**Finding a crystal with a chosen formation energy among crystals that contain titanium**

Which of these 13 crystals that contain titanium has a formation energy of -0.664 eV/atom, within 0.050 eV/atom? I calculate the formation energy one candidate at a time, with SOGGA in VASP.

Each candidate's mean nearest-neighbour distance, taken from earlier calculations, is shown below.

```json
[
  {"candidate": "BaTiSe3", "structure": "P4mm", "mean nearest-neighbour distance (Å)": 2.6493},
  {"candidate": "TiVN", "structure": "P4/nmm", "mean nearest-neighbour distance (Å)": 1.9685},
  {"candidate": "Hf3Ti3Si4", "structure": "Amm2", "mean nearest-neighbour distance (Å)": 2.5453},
  {"candidate": "TiRuGe", "structure": "P-62m", "mean nearest-neighbour distance (Å)": 2.5102},
  {"candidate": "BaTiO3", "structure": "P4mm", "mean nearest-neighbour distance (Å)": 2.0891},
  {"candidate": "Ti6AlSnC2", "structure": "Fm-3m", "mean nearest-neighbour distance (Å)": 2.2528},
  {"candidate": "TiCo3", "structure": "Cu3Au type", "mean nearest-neighbour distance (Å)": 2.5000},
  {"candidate": "Zr4Ti4Ag3Au", "structure": "I4mm", "mean nearest-neighbour distance (Å)": 2.8102},
  {"candidate": "Hf5TiSi4", "structure": "P4/m", "mean nearest-neighbour distance (Å)": 2.5777},
  {"candidate": "Ti2Ta2CN", "structure": "P3m1", "mean nearest-neighbour distance (Å)": 2.1181},
  {"candidate": "TiCo2Sn", "structure": "Heusler", "mean nearest-neighbour distance (Å)": 2.5939},
  {"candidate": "TiVCN", "structure": "P4mm", "mean nearest-neighbour distance (Å)": 2.0573},
  {"candidate": "Zr4Ti4CdAg3", "structure": "I4mm", "mean nearest-neighbour distance (Å)": 2.8223}
]
```

Previous results for crystals that contain titanium link mean nearest-neighbour distance and formation energy. Those with a larger mean nearest-neighbour distance mostly have a higher formation energy, and I choose on that basis.

1. Starting with TiCo3: -0.279 eV/atom.
2. Too high. Moving to a smaller mean nearest-neighbour distance, the next choice is Ti6AlSnC2 (2.2528 Å), which yields -0.670 eV/atom.

That matches -0.664 eV/atom, so the search ends here.